We look for the strain along [11-20] under uniaxial stress at which ScIn3O6 (R3) has a band gap of 2.217 eV. A result within 0.005 eV of this counts as a match. All runs use PBEsol in SIESTA. The crystal structures used here were relaxed beforehand with a different method, LDA. It helps to know from the start that runs are possible only at -2, -1, 0, +1 and +2 % and at no setting in between.

The first run, at 0 %, gives 2.255 eV. The value is above the target. With only one result, we do not yet know which direction lowers it, so we try -2 % next and get 2.268 eV. The last step went the wrong way, so the next run is at +2 %, on the other side. It gives 2.175 eV.

The results at 0 % and +2 % lie on either side of the target. A setting between them, +1 %, is the natural next choice. It gives 2.218 eV. This is within the tolerance, so we stop. In total the search needed four runs. An interpolation between the runs places exactly 2.217 eV at roughly +1.02 %.